For ScInN2 (R3m), we search for the strain along [11-20] under uniaxial stress that brings the minimum direct gap to 1.189 eV within 0.006 eV. Each run is a PBE calculation in VASP 6.6.1. Only the settings 0, +0.75, +1.5 and +2.25 % can be computed, and the search is restricted to these values.

Our starting point is 0 %, which gives 1.276 eV.

Because the first run already sat at the end of the range and came out too high, every remaining setting lies on one side of it. We therefore continued with +1.5 % and obtained 1.210 eV.

A straight line through the last two runs reaches the target at about +1.98 %. The nearest available setting is +2.25 %, which gives 1.178 eV.

The search ends without a match. The target of 1.189 eV falls between the results for +1.5 % and +2.25 %, which are neighbours among the available settings, yet both miss it by more than the tolerance. Of the two, +2.25 % comes closest at 1.178 eV. Interpolating linearly, the target would be reached at about +1.99 %.